## Dependence of the mean nearest-neighbour distance of CoGe (P2_13) on thickness of a film with (001) faces

The thickness of a film with (001) faces at which the mean nearest-neighbour distance of CoGe (P2_13) reaches 2.3389 Å, within 0.0004 Å, is sought by calculations with PET-OMAD-S in UPET. Calculations can be carried out at 7, 9.3, 11.6 and 13.9 Å and at no other settings.

The search is started at 7 Å, where 2.3321 Å is obtained. The first run was made at one end of the available settings, and its value was too low. Only settings on one side remain, so 9.3 Å was run next. It gave 2.3353 Å. As the last step fell short, the search continues in the same direction at 13.9 Å, where 2.3405 Å is found. The target is enclosed by the runs at 9.3 Å and 13.9 Å, so 11.6 Å is calculated next and gives 2.3390 Å. This lies within the tolerance of the target, and the search is stopped here.